## Which of the crystals that contain tin has the wanted formation energy

Here the candidates are 10 crystals that contain tin, and the target is a formation energy of -0.24 eV/atom within 0.05 eV/atom. We compute it with PBE+D3(BJ) in GPAW 26.7.0 for one crystal at a time.

As a guide we use the mean atomic mass, known for all candidates and listed below.

```
candidate,structure,mean atomic mass (u)
K2Sn2O3,R-3m,51.9
GeSn3SeS7,P3m1,61.0
VSn2Se4S2,C2/m,74.3
SnSeS,R3m,76.6
TaSn3Se8,P2/m,97.4
ReSnSe4,P-3m1,103.5
MgCdSn2O4,Pm,54.8
CaSnF4,P4/nmm,39.1
TiSnSe4,P3m1,80.4
ZnSnTeSe,R3m,97.7
```

For crystals that contain tin, earlier results suggest a simple rule: a higher mean atomic mass usually means a higher formation energy. We let this rule steer the search.

For TiSnSe4, the first crystal we calculate, the formation energy is -0.70 eV/atom. The result is below target, so TaSn3Se8, with a higher mean atomic mass of 97.4 u, is next. It gives -0.45 eV/atom. With the value too low, the next choice is ReSnSe4, which has a higher mean atomic mass of 103.5 u and gives -0.06 eV/atom. Drawing a straight line through the last two results, we expect the target at a mean atomic mass of roughly 100.7 u. We take ZnSnTeSe (97.7 u) and obtain -0.26 eV/atom. We have found the crystal we were looking for, after four runs.